Calculations with PBE in CP2K 2026.2 are used to identify which of 11 crystals that contain aluminium has an effective electron mass of 1.820 mₑ, within 0.070 mₑ. The candidates are treated one at a time. The following table lists the band gap of the candidates, taken from earlier calculations.

| candidate | structure | band gap (eV) |
|---|---|---|
| MnAl4HgSe8 | F-43m | 0.6 |
| TiAlRuBiO6 | R3 | 1.1 |
| LaYAl2O6 | P4/mmm | 3.0 |
| NaAlO2 | P4_12_12 | 3.5 |
| AlIn2P3 | I-4m2 | 1.1 |
| YAl6GaO12 | P1 | 3.7 |
| Al4SbP3 | Amm2 | 0.5 |
| Al2Ga3As3P2 | Imm2 | 1.2 |
| ScAlO3 | R32 | 4.3 |
| Al2SnO5 | P-1 | 2.4 |
| YScAlN3 | C2/m | 0.4 |

Among crystals that contain aluminium, a larger band gap has mostly gone with a larger effective electron mass in earlier results, and the search makes use of this.

1. The search begins with AlIn2P3, which gives 0.096 mₑ.
2. This is too low, so a crystal with a larger band gap is taken next: YAl6GaO12, whose band gap is 3.7 eV. It gives 0.368 mₑ.
3. With the value too low, ScAlO3 is chosen next for its larger band gap of 4.3 eV. Its result is 1.861 mₑ.

The result matches the target of 1.820 mₑ, so this is the crystal that was looked for.